## Search for a target effective electron mass among crystals that contain boron

A crystal with an effective electron mass of 0.35 mₑ within 0.02 mₑ is sought among 13 crystals that contain boron. The calculations, performed one candidate at a time, employ PBE in GPAW 26.7.0. Structural relaxation preceded the present calculations and was carried out with PBEsol. The following table gives the band gap of the candidates, taken from previous calculations.

| candidate | band gap (eV) |
|---|---|
| AlGa2BN4 (Pm) | 2.602 |
| Y2GaBN4 (P3m1) | 0.626 |
| AlGaBP3 (P3m1) | 0.904 |
| Al2GaBN4 (P3m1) | 3.518 |
| ScGaB2N4 (P-42m) | 2.321 |
| AlBSbP (P3m1) | 0.732 |
| LiBO2 (P2_1/c) | 5.706 |
| Al7BN8 (P3m1) | 4.069 |
| BaAl2B2O7 (R32) | 4.805 |
| Ga3B3AsN5 (Cm) | 0.659 |
| GaInB2N4 (I-4) | 2.808 |
| Sr2BBrN2 (R-3m) | 2.529 |
| Al2In3BSb3P3 (P31m) | 0.417 |

For crystals that contain boron, prior data suggest that the band gap and the effective electron mass rise together: a larger band gap mostly coincides with a larger effective electron mass. This relation is used to guide the search. The search starts with LiBO2, which gives 0.63 mₑ. With the result too high, Al2GaBN4 is selected for its smaller band gap (3.518 eV). Its calculated value is 0.33 mₑ. This identifies the crystal sought, and no further candidates need to be examined.